For WTe2 (P6_3/mmc), we want the strain along [1-100] under uniaxial stress that gives a minimum direct gap of 1.24 eV within 0.01 eV. Calculations with GLLB-SC in GPAW settle this. Before these calculations, all structures had been relaxed with rVV10. Runs are possible only at the following settings: -0.75, 0, +0.75 and +1.5 %.

Our first run is at 0 %. It yields 1.22 eV.

This is too low, and one run does not tell us which way to go. A second run at -0.75 % gives 1.24 eV. That is close enough to the target of 1.24 eV, and the search stops.